Among 12 crystals that contain phosphorus, which one has a volume per atom of 20.74 Å³ to within 0.60 Å³? We calculate the volume per atom with PBEsol in Quantum ESPRESSO, taking one candidate at a time.

Before the search begins, the mean atomic mass is known for all candidates. The values are listed below.

```
candidate     structure  mean atomic mass (u)
Ta2NbP3           P-62m                  91.3
MnCr2P3           P-3m1                  42.0
Al4As2PN            I-4                  37.8
Cs4PF            Pmn2_1                  96.9
TiPO4              Cmcm                  23.8
BaMg2P2          I4/mmm                  49.6
GaIn5P6            P3m1                  69.1
AlBP2               R3m                  24.9
Ga4SbAs2P            Pm                  72.7
InSiP               R3m                  58.0
Ga4In2Sb4AsP       P3m1                  91.8
Al4SbAsP2            Cm                  45.8
```

The search is guided by a trend seen in earlier results for crystals that contain phosphorus, namely that those with a higher mean atomic mass mostly also have a larger volume per atom. The search opens with InSiP, which gives 23.45 Å³. This is too high, so the next candidate should have a lower mean atomic mass. We take BaMg2P2, with a mean atomic mass of 49.6 u, and obtain 23.33 Å³. Too high. Following the rule of thumb, we move to a lower mean atomic mass and calculate MnCr2P3 (42.0 u), which gives 11.90 Å³. If the value changed linearly with the mean atomic mass, the target would lie at about 47.9 u. Of the candidates still open, Al4SbAsP2 (45.8 u) is the closest, and it gives 22.97 Å³. The outcome of this search is negative. Judging from the values already obtained and from the rule that guided the choice of candidates, the crystal sought would have a mean atomic mass somewhere between 42.0 u and 45.8 u. Among the candidates not yet tried, there is none in this range. The closest value we obtained was 22.97 Å³, for Al4SbAsP2.